There are 11 crystals of three elements to choose from. We want one with a band gap of 0.501 eV, give or take 0.100 eV. We calculate one candidate at a time with LDA in SIESTA. The crystal structures were relaxed with r2SCAN before these calculations. We already know the mean atomic mass for all candidates. The table shows these values.

```
candidate         structure  mean atomic mass (u)
Ga4GeO8                C2/m                 36.89
Ga4SbP3              P6_3mc                 61.70
Al6AsN5                P31m                 25.57
CaRuO3                 Cmcm                 37.83
TiNbO4                I-4m2                 34.13
Si2PN3                 P2_1                 21.53
PdPtSi2              Pmn2_1                 89.42
Al7GaAs8              P-4m2                 53.62
InAuSn               P4/nmm                143.50
KCdF3      cubic perovskite                 41.70
CoCuSn2               P-3m1                 89.97
```

I used a trend from earlier results for crystals of three elements. In these, a higher mean atomic mass mostly comes with a smaller band gap.

We start with Al6AsN5. The result is 2.965 eV.

Since the result is too high, we look for a higher mean atomic mass. CoCuSn2 has 89.97 u. Its result is 0.000 eV.

We draw a straight line through the last two results. It meets the target at a mean atomic mass of about 79.09 u. The nearest remaining crystal is PdPtSi2 (89.42 u). Its result is 0.000 eV.

The result is below the target. The next candidate should have a lower mean atomic mass. We choose Ga4SbP3, at 61.70 u. It gives 0.488 eV.

With 0.488 eV, Ga4SbP3 meets the target. The search took four runs in total.